Matching a wanted net spin moment per atom among crystals that contain tin

The search covers 11 crystals that contain tin, looking for one with a net spin moment per atom of 1.976 μB, within 0.100 μB. Each candidate is calculated separately with PBE+U in VASP 6.6.1. From earlier calculations, the volume per atom of each candidate is already known:

\begin{tabular}{lr}
\hline
candidate & volume per atom (Å³) \\
\hline
Sr3VSnO7 (I4mm) & 14.0 \\
Rb3FeSn2O7 (C2/c) & 21.9 \\
Na2CoSn2O6 (Fdd2) & 16.8 \\
Eu3GaSn2Sb (Cmce) & 34.0 \\
NiSn2O5 (Cmcm) & 13.4 \\
GdOs4Sn6 (I-42m) & 21.9 \\
LiEuSn (P6\_3mc) & 27.8 \\
Cs2Fe3SnF12 (R-3m) & 18.1 \\
La3NiSnO8 (Cmcm) & 15.2 \\
Eu3Ir4Sn4 (I-43m) & 24.6 \\
GdCr6Sn6 (Cmmm) & 19.0 \\
\hline
\end{tabular}

A pattern from earlier results for crystals that contain tin helps here: those whose volume per atom is larger mostly have a net spin moment per atom that is larger.

First up is La3NiSnO8, which gives 0.077 μB. Since the result is too low, the search turns to Eu3Ir4Sn4, whose volume per atom is larger at 24.6 Å³. Its result is 1.933 μB. This crystal meets the target, and the search stops here.